Using VASP with PBEsol, we screen 11 crystals that contain antimony one by one for a volume per atom of 26.708 Å³ within 0.800 Å³. For guidance, the mean atomic mass of each candidate is listed:

| candidate | structure | mean atomic mass (u) |
|---|---|---|
| GaSbN2 | P3m1 | 54.87 |
| GaIn2Sb2N | P3m1 | 92.81 |
| Zn6Sb3As | R-3m | 83.25 |
| In4SbAs3 | Cm | 100.73 |
| Y2SbP | P4/mmm | 82.64 |
| InBSb2 | R3m | 92.29 |
| Ga3In2Sb5 | Imm2 | 104.76 |
| Cu2AgSbS4 | I-42m | 60.62 |
| LiTa2SbN4 | I-4m2 | 68.33 |
| Li4YSbO6 | C2 | 27.87 |
| NiSbO3 | R3c | 45.69 |

Among crystals that contain antimony, a higher mean atomic mass has mostly gone with a larger volume per atom in earlier results, and this guides the search. The calculation begins with Zn6Sb3As and yields 23.106 Å³. Too low. A higher mean atomic mass is needed, so GaIn2Sb2N (mean atomic mass 92.81 u) is calculated, giving 25.632 Å³. The linear estimate is a mean atomic mass of about 96.88 u. In4SbAs3, whose mean atomic mass is 100.73 u, comes nearest and gives 29.786 Å³. The search ends without a match. The results so far and the guiding rule place the wanted mean atomic mass between 92.81 u and 100.73 u, but no untried candidate falls in this interval. The closest result is that of GaIn2Sb2N, at 25.632 Å³.